**Finding the strain along [110] under uniaxial stress that gives Zr2CuOs (P4/mmm) the density we want**

Here we're looking for the strain along [110] under uniaxial stress that gives Zr2CuOs (P4/mmm) a density of 10.303 g/cm³, within 0.005 g/cm³. The calculations are done with PBE in VASP 6.6.1. The runs are limited to -1.6, -0.8, 0, +0.8 and +1.6 %, with nothing in between.

At +1.6 %, the result is 10.213 g/cm³. The value so far is too low, and we know that stretching a crystal usually lowers its density. That points us to +0.8 %, which gives 10.239 g/cm³. A linear estimate based on the last two runs says about -1.17 %. The nearest setting we have is -0.8 %, giving 10.285 g/cm³. A straight line through the last two runs hits the target at about -1.43 %. The nearest setting we can use is -1.6 %, which gives 10.306 g/cm³. So we're within the tolerance, and that ends the search.